The question is which of 9 crystals that contain aluminium reaches an estimated Vickers hardness of 1.94 GPa, to within 0.07 GPa. Each candidate is calculated in turn using SevenNet-0 in SevenNet.

The table below lists the formation energy of every candidate, taken from earlier calculations.

```
candidate           formation energy (eV/atom)
Al2In4Sb5As (P3m1)                      -0.144
Al2In3As4P (Imm2)                       -0.335
AlGa2SbAs2 (Imm2)                       -0.302
AlGaInN3 (P3m1)                         -0.545
AlP (zinc blende)                       -0.654
Al5AsP2N2 (R3m)                         -0.605
Al3Ga2As5 (R3m)                         -0.439
Al6SbAs2P3 (C2)                         -0.497
Al2Ga4As3P3 (Cm)                        -0.452
```

Among crystals that contain aluminium, a higher formation energy has mostly come with a lower estimated Vickers hardness in earlier results. The search used this to decide which candidate to try.

The first calculation, for AlGa2SbAs2, gives 3.23 GPa. This is too high, so a crystal with a higher formation energy is next: Al2In4Sb5As, whose formation energy is -0.144 eV/atom. It gives 1.95 GPa. The search stopped here, since this crystal gives the required value within the tolerance.